## Searching crystals with the zinc-blende structure for a target longitudinal speed of sound

Which of 9 crystals with the zinc-blende structure has a longitudinal speed of sound of 3.265 km/s, within 0.100 km/s? The longitudinal speed of sound is calculated with PET-MAD-S 1.6 in UPET, one candidate at a time. Earlier calculations give the mean nearest-neighbour distance for every candidate, as listed below.

| candidate | mean nearest-neighbour distance (Å) |
|---|---|
| MgO | 1.98 |
| GeSn | 2.66 |
| ZnTe | 2.65 |
| CdTe | 2.84 |
| YP | 2.72 |
| HgTe | 2.85 |
| GaBi | 2.75 |
| ZnS | 2.33 |
| GaSb | 2.66 |

Earlier data on crystals with the zinc-blende structure show a tendency that helps here. Those with a larger mean nearest-neighbour distance mostly have a lower longitudinal speed of sound, and the next candidate is chosen accordingly.

The search starts with CdTe, which gives 2.926 km/s.

The value is too low. A smaller mean nearest-neighbour distance should help, so GaBi (2.75 Å) is next. Its result is 3.224 km/s.

With this result the search is complete, and this is the crystal that was looked for.